# Adjusting thickness of a film with (11-20) faces to obtain a given density of states near the Fermi level for TaN (WC type)

This section determines the thickness of a film with (11-20) faces at which TaN (WC type) attains a density of states near the Fermi level of 0.53 states/eV per atom, within 0.01 states/eV per atom, using PBEsol calculations carried out in CP2K 2026.2. Calculations are available at 4.4, 5.9, 7.3 and 8.8 Å and at no other settings.

The first run, at 8.8 Å, gives 0.50 states/eV per atom. The first run was placed at one end of the range of settings, and its result came out too low. Only settings on one side are left to try, so the search moves to 5.9 Å, which gives 0.56 states/eV per atom. The target lies between the results at 5.9 Å and 8.8 Å, so the next run is at 7.3 Å, between the two. It gives 0.53 states/eV per atom. Here the result agrees with the target of 0.53 states/eV per atom to within the tolerance, and the search closes after three runs.

In the table below, the runs are listed once more, in the order in which they were performed.

\begin{tabular}{lr}
\hline
thickness (Å) & DOS within 0.2 eV of the Fermi level (states/eV per atom) \\
\hline
8.8 & 0.50 \\
5.9 & 0.56 \\
7.3 & 0.53 \\
\hline
\end{tabular}